# Control of the minimum direct gap of SnS2 (CdI2 type) by biaxial strain in the (0001) plane

Using CP2K with LDA, we search for the biaxial strain in the (0001) plane that brings the minimum direct gap of SnS2 (CdI2 type) to 1.57 eV within 0.03 eV. The accessible settings are restricted to -1, -0.5, 0, +0.5 and +1 %.

At 0 %, the result is 1.34 eV.

Too low, but the trend is not yet known. A second run at +1 % yields 1.06 eV.

A linear estimate from the last two runs points to about -0.82 %. We run the nearest setting, -1 %, and obtain 1.63 eV.

Since the results at -1 % and 0 % enclose the target, we calculate at -0.5 % and obtain 1.49 eV.

Settings -1 % and -0.5 % are neighbours whose results enclose the target of 1.57 eV. Neither is within tolerance, so no setting qualifies. The closest result, 1.63 eV, comes from -1 %. A linear estimate places the target at about -0.79 %.